In this example we search among 15 crystals of space group P3m1 that contain silicon. The goal is a density of states near the Fermi level of 0.14 states/eV per atom, within 0.02 states/eV per atom. We run r2SCAN calculations in GPAW, one candidate after another.

The next table shows one known value per candidate. It is the volume per atom, taken from earlier calculations.

<table>
<tr><th>candidate</th><th>volume per atom (Å³)</th></tr>
<tr><td>ZrHfSiN3</td><td>10.500</td></tr>
<tr><td>Zr2Si3Sn2C3</td><td>16.553</td></tr>
<tr><td>Si5Ge2Sn</td><td>22.407</td></tr>
<tr><td>WMoSi2C4</td><td>11.495</td></tr>
<tr><td>NbSi3C4</td><td>11.310</td></tr>
<tr><td>Si7Sn</td><td>21.797</td></tr>
<tr><td>CoNiPtSi6</td><td>13.829</td></tr>
<tr><td>Si3Sn5</td><td>29.091</td></tr>
<tr><td>NiRu2SiGe2</td><td>13.059</td></tr>
<tr><td>Si5Pb</td><td>22.955</td></tr>
<tr><td>Si3Ge4C</td><td>18.999</td></tr>
<tr><td>WSi3C4</td><td>10.982</td></tr>
<tr><td>SnGeSiC</td><td>18.492</td></tr>
<tr><td>MgSiAs2</td><td>24.062</td></tr>
<tr><td>TaSi3Ge3C</td><td>18.744</td></tr>
</table>

For crystals of space group P3m1 that contain silicon, a larger volume per atom mostly goes with a lower density of states near the Fermi level. Earlier results show this. It helps us pick the next candidate. The first candidate is WMoSi2C4. Its density of states near the Fermi level comes out as 0.43 states/eV per atom. The target is lower than this. We move to a crystal with a larger volume per atom. That is TaSi3Ge3C, at 18.744 Å³. The result is 0.26 states/eV per atom. A linear estimate from the last two results places the target near a volume per atom of 23.861 Å³. The closest remaining candidate is MgSiAs2, at 24.062 Å³, giving 0.12 states/eV per atom. The target is reached with MgSiAs2. Its calculated value is 0.12 states/eV per atom. We used three runs in total.